Search among crystals of the NiAs type for a target Debye temperature

Among 16 crystals of the NiAs type, a crystal with a Debye temperature of 579.1 K, within 20.0 K, is sought. Each Debye temperature comes from a PET-OMAD-S calculation in UPET 0.3.1, done one candidate after another. The mean atomic mass of each candidate is already known and is listed below.

```
candidate,mean atomic mass (u)
ZrN,53
VP,41
HfN,96
ScSe,62
SnTe,123
AlAg,67
PtSi,112
VAs,63
NiAs,67
IrPb,200
AuSn,158
WN,99
PdTe,117
PtPb,201
VN,32
HgTe,164
```

The choice is guided by earlier results for crystals of the NiAs type: those with a higher mean atomic mass mostly have a lower Debye temperature.

The first candidate is IrPb, with a Debye temperature of 193.5 K.

Since the result is too low, PtSi is chosen for its lower mean atomic mass (112 u). It gives 292.0 K.

Too low. Next comes ZrN, whose mean atomic mass is lower at 53 u, and it gives 574.3 K.

With the target of 579.1 K met within the tolerance, this crystal is the one that was looked for.